Task: find the biaxial strain in the (001) plane that gave BeTe (zinc blende) a mean nearest-neighbour distance of 2.4349 Å, to within 0.0020 Å. The calculations were done with PET-MAD-S 1.6 in UPET. Only -1.6, -0.8, 0, +0.8 and +1.6 % were open to calculation, so the answer had to be chosen from among these values.

A first run was made at 0 %. It gave 2.4503 Å.
Given a value that was too high, and given that stretching a crystal usually moves its atoms apart, the search moved to −1.6 %. The calculation returned 2.4356 Å.
The result was close enough to 2.4349 Å, within the tolerance, and the search stopped here.